# Locating the biaxial strain in the (001) plane that gives ScGaN2 (P4/mmm) a chosen volume per atom

Target: a volume per atom of 10.75 Å³ for ScGaN2 (P4/mmm), within 0.04 Å³. The setting varied is biaxial strain in the (001) plane, and each run uses PBEsol in VASP 6.6.1. Only the following settings can be calculated: 0, +1.5, +3 and +4.5 %.

The first run, at +4.5 %, gives 11.07 Å³.

Current value: too high. As stretching a crystal usually gives it more volume, the search turns to +1.5 %, which returns 10.66 Å³.

The target lies between the results at +1.5 % and +4.5 %, so the next run is at +3 %, between them. It gives 10.86 Å³.

Neither +1.5 % nor +3 %, adjacent among the available settings, lands within the tolerance of the target value, though 10.75 Å³ lies between their results. Closest: +1.5 %, giving 10.66 Å³. Interpolating linearly gives roughly +2.2 %.